Question: at which strain along [100] under uniaxial stress does the transverse strain of ZrVC2 (C2/m) reach -0.5 %, within 0.1 %? Calculations with PET-OMat-S in UPET 0.3.1 answer it. Runs can be made only at -1.6, -0.8, +0.8 and +1.6 %. Settings in between cannot be run.

First run: -0.8 %, giving 0.2 %.

Because a crystal that is stretched in one direction usually shrinks across it and the current value is too high, the next setting to try is +1.6 %. This yields -0.5 %. The tolerance is met. The search stops here.